## Search over pressure for a target mean nearest-neighbour distance in Cs2TiCl6 (Fm-3m)

Calculations with PET-OMat-S+D3(BJ) in UPET 0.3.1 determine at which pressure the mean nearest-neighbour distance of Cs2TiCl6 (Fm-3m) comes to 2.6262 Å within 0.0060 Å. The available settings are limited to 0, 1.5, 3, 4.5 and 6 GPa.

At 1.5 GPa, the first calculation yields 2.6128 Å. We know that pressure usually brings the atoms closer together. As the present value is too low, the search continues with 0 GPa and obtains 2.6439 Å. The target of 2.6262 Å falls between the results of the adjacent settings 0 GPa and 1.5 GPa. Both miss the tolerance, so the search finds no suitable setting. The best of the two is 1.5 GPa, which gives 2.6128 Å, and a straight line between the results meets the target at about 0.9 GPa.